# Setting shear strain between [0001] and [11-20] so that MoB2 (P6/mmm) has the wanted minimum optical phonon frequency

Which shear strain between [0001] and [11-20] gives MoB2 (P6/mmm) a minimum optical phonon frequency of 305.6 cm⁻¹, within 1.0 cm⁻¹? Each run is a MACE-MPA-0 calculation in MACE 0.3.16. Calculations can be done at 0, +0.75, +1.5 and +2.25 % only.

Starting at 0 %, the result is 332.1 cm⁻¹.

The first run used a setting at one end of the available range, and its value came out too high. Only settings on one side remain, so the next run uses +1.5 %. It gives 316.5 cm⁻¹.

The last two points put the target near +2.55 % on a straight line. Run at +2.25 %, the nearest available, gives 306.0 cm⁻¹.

This meets the target within the tolerance, and no further runs are needed.